At which share of N replaced by B does the lattice parameter c of Ti3CN2 (P-3m1) reach 7.4287 Å, within 0.0060 Å? Calculations with PET-OMat-S in UPET answer this. We are restricted to the settings 0, 5.56, 12.5 and 25 %, since these are the only ones for which calculations can be run.

The first run, at 12.5 %, gives 7.4463 Å. The value is too high. Since one run alone does not show which way to go, we make a second at 25 %, which gives 7.5633 Å. The result moved away from the target, so the next run lies on the opposite side, at 5.56 %. It gives 7.4297 Å. This is close enough to the target, and no further run is needed.